We look for the biaxial strain in the (110) plane at which HfTiO4 (P-42_1m) has a density of 7.071 g/cm³. A deviation of up to 0.010 g/cm³ is accepted. Each run is a PET-OMat-S+D3(BJ) calculation with UPET 0.3.1. The list of possible settings is fixed: -2.4, -1.6, -0.8 and 0 %. Runs at other settings are not possible.

We start at −1.6 %. The result is 7.168 g/cm³.

The last result is too high. The relevant physics is that stretching a crystal usually lowers its density. 0 % lies on the side this suggests. Its result is 6.982 g/cm³.

From a linear estimate, the target lies at about −0.77 %. We pick −0.8 %, the nearest available setting, and get 7.074 g/cm³.

Result: −0.8 % gives 7.074 g/cm³, which meets the target.

All runs from this page are collected here. They appear in the order they were made.

\begin{tabular}{lr}
\hline
strain (\%) & density (g/cm³) \\
\hline
-1.6 & 7.168 \\
0 & 6.982 \\
-0.8 & 7.074 \\
\hline
\end{tabular}